# Selecting one of the crystals of space group P3m1 that contain nitrogen by longitudinal speed of sound

Which of 9 crystals of space group P3m1 that contain nitrogen has a longitudinal speed of sound of 7.11 km/s, within 0.10 km/s? To answer this, candidates are calculated one after another using MACE-MPA-0 in MACE 0.3.16.

The search is guided by the mean atomic mass, which is already known for all candidates:

| candidate | mean atomic mass (u) |
|---|---|
| HgSiBiN | 113 |
| ZrWN | 96 |
| TiWN | 82 |
| TiCrMoN3 | 40 |
| V3Al2MoN2 | 41 |
| AlGa3In4N8 | 50 |
| ScAlGaN3 | 31 |
| HfWN | 125 |
| AlWN2 | 60 |

Earlier results for crystals of space group P3m1 that contain nitrogen show that those with a higher mean atomic mass mostly have a lower longitudinal speed of sound, and this guides the choice of candidates.

A first calculation, for ZrWN, returns 4.69 km/s. This is too low, so a crystal with a lower mean atomic mass comes next: AlGa3In4N8, whose mean atomic mass is 50 u. It gives 5.84 km/s. Since the result is below the target, ScAlGaN3 is chosen next for its lower mean atomic mass of 31 u. Its result is 8.57 km/s. Linear estimate from the last two results: mean atomic mass about 41 u. Closest remaining candidate: V3Al2MoN2, at 41 u. Result: 7.63 km/s. The search ends without a match. Judging by the results so far and the rule used to guide the search, the sought crystal should have a mean atomic mass between 41 u and 50 u, yet none of the untried candidates falls within that range. The closest result was that of V3Al2MoN2, at 7.63 km/s.